Calculations with MACE-MPA-0 in MACE serve to locate the pressure at which Al2CuAg2Ir (P-4m2) reaches a lattice parameter a of 4.2824 Å, within 0.0100 Å. Only the settings 0, 4, 8, 12 and 16 GPa were available for the runs.

With the setting at 0 GPa, the first result is 4.4582 Å. The value so far is too high. Since pressure usually shortens the lattice parameters, the next setting is 4 GPa, which gives 4.3877 Å. Moving in the right direction but falling short, the search continues at 8 GPa, which gives 4.3299 Å. From a linear estimate through the last two runs, the target lies near 11.3 GPa, so the next run is at 12 GPa, the closest setting available. It gives 4.2809 Å. That result lies close enough to 4.2824 Å, so no further run is needed.

Below, the runs are collected in the order in which they were performed.

```
pressure (GPa)   a (Å)
0               4.4582
4               4.3877
8               4.3299
12              4.2809
```